For Sb2CO5 (Imm2), the pressure is varied until the volume per atom comes within 0.040 Å³ of 12.452 Å³, with each setting calculated in SevenNet at the SevenNet-0+D3(BJ) level. Runs are restricted to the settings 0, 1.5, 3 and 4.5 GPa.

A first calculation at 1.5 GPa yields 12.708 Å³. The value obtained so far is too high. Since pressure lowers the volume per atom, the next run is made with 4.5 GPa, which gives 12.267 Å³. A linear estimate places the target at about 3.2 GPa. Since 3 GPa is the nearest setting available, the next run is made there, with a result of 12.477 Å³. With this result inside the tolerance, the search is complete after three runs.